The aim is to find which of 10 crystals of four elements has a band gap of 0.787 eV, within 0.060 eV. The band gap is calculated for one candidate at a time with revPBE+D3(BJ) in Quantum ESPRESSO 7.5. Before these calculations, the structures had been relaxed with PBE+D3(BJ).

The mean atomic mass of each candidate is already known and is listed below.

| candidate | mean atomic mass (u) |
|---|---|
| Bi2Sb2Se3S3 (Pm) | 99.46 |
| CdPbSeS (P3m1) | 107.66 |
| GeBiSbSe4 (R3m) | 102.75 |
| MgPbSeS (P3m1) | 85.63 |
| Sn4TeSe3S4 (P3m1) | 80.63 |
| GaIn3Se2S2 (P3m1) | 79.53 |
| ZnBeTeSe (Pmm2) | 70.24 |
| CaMgCd2Cl8 (P2_1/m) | 47.73 |
| Sn2TeSeS2 (P3m1) | 84.69 |
| ZnCdAsI (P3m1) | 94.90 |

For crystals of four elements, a higher mean atomic mass has in earlier results usually been accompanied by a smaller band gap. The next candidate was selected accordingly.

Starting with Sn2TeSeS2, the calculated value is 0.000 eV. The result lies below the target, so ZnBeTeSe, whose mean atomic mass is lower at 70.24 u, is calculated next. It yields 1.516 eV. The straight line through the two latest results indicates a mean atomic mass of about 77.19 u. Among those left, GaIn3Se2S2, at 79.53 u, is nearest. It yields 0.757 eV. Its value lies within the tolerance, and it is thus the crystal sought.